# Selection of crystals that contain sulfur by shear modulus

Among 10 crystals that contain sulfur, one is sought whose shear modulus equals 31 GPa to within 1 GPa. Candidates are calculated in turn with PET-MAD-S 1.6+D3(BJ), using UPET 0.3.1.

Previous calculations have established the volume per atom of all candidates. The values are collected in the table that follows.

```
candidate	structure	volume per atom (Å³)
Hf3TiS8	P2/m	21.500
In2Cu2SeS3	C2	21.622
ZrSn3Se4S4	P3m1	24.396
In2CS	P3m1	20.622
GaAsS4	I-4	23.403
Zn2Cd2SeS3	R3m	22.835
Ga3Se2S	Cm	23.381
MoSeS	R3m	19.161
Ga2Cu2SeS3	C2	19.052
In4TeSe2S	R3m	29.870
```

The choice follows a trend seen in earlier results for crystals that contain sulfur, in which a larger volume per atom mostly goes with a lower shear modulus. The first candidate is ZrSn3Se4S4, for which the shear modulus comes out as 23 GPa. This is too low, so a crystal with a smaller volume per atom is taken next: In2CS, whose volume per atom is 20.622 Å³. It gives 32 GPa. The calculation for In2CS gives 32 GPa, which satisfies the target of 31 GPa. In all, two runs were made.